Selecting one of the crystals that contain lead by its formation energy

This section describes how I searched 9 crystals that contain lead for a formation energy of -2.3179 eV/atom (within 0.0900 eV/atom), computing the formation energy for each candidate in turn with MACE-MPA-0 in MACE 0.3.16. The table below gives the volume per atom of every candidate, taken from earlier calculations.

\begin{tabular}{lrr}
\hline
candidate & structure & volume per atom (Å³) \\
\hline
ZrHfPb2O6 & P4mm & 14.880 \\
BaTi2PbO6 & Pm & 13.267 \\
BaSr2PbO & P4/mmm & 30.134 \\
AuPbO2 & P6\_3/mmc & 18.927 \\
CaLi4Ta4PbO14 & Cmmm & 12.309 \\
Si2Ge3Pb & I-4m2 & 24.649 \\
PbTe & Cmcm & 35.782 \\
Zn2PbSe3 & Immm & 22.909 \\
SrSn2PbO6 & I-42m & 13.831 \\
\hline
\end{tabular}

Among crystals that contain lead, a larger volume per atom has mostly gone with a higher formation energy in earlier results, and I chose candidates accordingly.

1. For the first candidate, CaLi4Ta4PbO14, the calculation gives -2.7653 eV/atom.
2. Because this is too low, I picked ZrHfPb2O6 next, with a larger volume per atom (14.880 Å³). The calculation yields -2.6532 eV/atom.
3. The last two results, joined by a straight line, point to a volume per atom of about 22.570 Å³. Among those left, Zn2PbSe3 is closest, at 22.909 Å³. It yields -0.4034 eV/atom.
4. To bring the result down, I turned to AuPbO2, which has a smaller volume per atom of 18.927 Å³. Its result is -0.7317 eV/atom.

Based on the results so far and the rule that guided the search, the crystal I was looking for should have a volume per atom between 14.880 Å³ and 18.927 Å³. None of the candidates I had not yet tried falls in that range, so I ended the search after four runs. The closest result was that of ZrHfPb2O6, with -2.6532 eV/atom.